Using MACE at the MACE-MPA-0 level, I search for the biaxial strain in the (001) plane that brings the volume per atom of MnFe4Co2 (Fmm2) to 11.68 Å³, with a tolerance of 0.02 Å³. Calculations were feasible at -0.8, 0, +0.8 and +1.6 % and at no other setting.

A first calculation at 0 % results in 11.56 Å³. At this point my result was too low. It is known that stretching a crystal usually gives it more volume, so the next setting I chose was +1.6 %, and it yielded 11.80 Å³. Following a straight line through the last two runs, the target should lie near +0.80 %. The nearest available setting, +0.8 %, gives 11.68 Å³. This matches the target of 11.68 Å³ within the tolerance, so I stopped the search after three runs.